## A search over the biaxial strain in the (0001) plane for the Fermi velocity of FeNi3 (R-3m)

Using PW91 as run in SIESTA 5.4.2, calculations are performed for FeNi3 (R-3m) at several values of the biaxial strain in the (0001) plane until its Fermi velocity lies within 0.010 ×10⁵ m/s of 2.894 ×10⁵ m/s. The crystal structures were not relaxed with the method used for the properties but, in a preceding step, with PBEsol. Runs can be carried out only at -1.5, 0, +1.5 and +3 %, so the answer has to be found among these settings.

The initial run is made at 0 % and gives 2.831 ×10⁵ m/s. This falls short of the target. To learn which way the setting has to go, a second run is made at +3 %, giving 2.622 ×10⁵ m/s. The last two runs define a straight line that crosses the target at about -0.9 %. Of the available settings, -1.5 % is closest, and it yields 2.896 ×10⁵ m/s. This is within the tolerance, and the search ends here after three runs.